Task: find the share of S replaced by Se that gave MgS (rock salt) a heat capacity at 300 K of 24.12 J/(K·mol of atoms), to within 0.06 J/(K·mol of atoms). The calculations were done with PBEsol in VASP. Runs could be carried out only at 0, 50, 75 and 100 %, so the search was restricted to these settings.

A first run was made at 0 %. It gave 23.00 J/(K·mol of atoms). With the first run at the end of the available range and its result too low, every remaining candidate lay on one side. We took 75 % next and obtained 23.98 J/(K·mol of atoms). Moving the right way but not far enough, we took a further step to 100 %. It gave 24.12 J/(K·mol of atoms). With the result inside the tolerance around the target of 24.12 J/(K·mol of atoms), the search finished after three runs.